I search for the strain along [0001] under uniaxial stress that gives HfTiTa2Nb2C6 (P3m1) a volume per atom of 11.39 Å³, within 0.01 Å³. The runs use PET-OMat-S in UPET 0.3.1. I can run the calculations at -1.2, 0, +1.2 and +2.4 % and at no other settings.

Starting at 0 %, I get a value of 11.33 Å³. So far the value comes out too low. I choose +1.2 % next because stretching a crystal usually gives it more volume, and it gives 11.39 Å³. The run at +1.2 % gives 11.39 Å³, close enough to 11.39 Å³. I need two runs to get there.